At which strain along [100] under uniaxial stress does the volume per atom of SrCaZrTiO6 (I-4) come to 12.10 Å³, within 0.01 Å³? Calculations with LDA in the unnamed code answer the question. Runs exist only at the following settings: -2, -1, 0, +1 and +2 %.

At 0 %, the first calculation yields 11.98 Å³.

The value so far is too low. Since stretching a crystal usually gives it more volume, the search moves to +2 %, which gives 12.10 Å³.

The target, 12.10 Å³, is reached within the tolerance, and the search stops.